### Screening crystals that contain germanium by minimum direct gap

This search asks which of 12 crystals that contain germanium has a minimum direct gap of 1.24 eV to within 0.06 eV. Candidates are calculated one by one with B3LYP, using PySCF. The crystal structures were relaxed beforehand with r2SCAN.

The known mean atomic mass of each candidate is given in the following table.

```
candidate	structure	mean atomic mass (u)
Si3Ge2Sn	P3m1	58.04
Si4Ge3Sn	Pmm2	56.12
Si3Ge5	P-43m	55.93
SiGe	zinc blende	50.36
Ge3TeSeS	P3m1	76.09
Si3Ge	P3m1	39.22
GeTe	R3m	100.11
Ge3SnTe4	Pmmm	105.88
Si5Ge3	Pm	44.79
SiGeSn2	P-4m2	84.53
KGeI3	cubic perovskite	98.49
Ge5C3	P-43m	49.90
```

For crystals that contain germanium, earlier results suggest that as the mean atomic mass rises, the minimum direct gap tends to fall. That helps in choosing which candidate to try. First we calculate Ge3TeSeS and obtain 1.61 eV. The result is above the target. Next is KGeI3, with a higher mean atomic mass of 98.49 u, which gives 1.27 eV. This is the crystal we were after, which ends the search after two runs.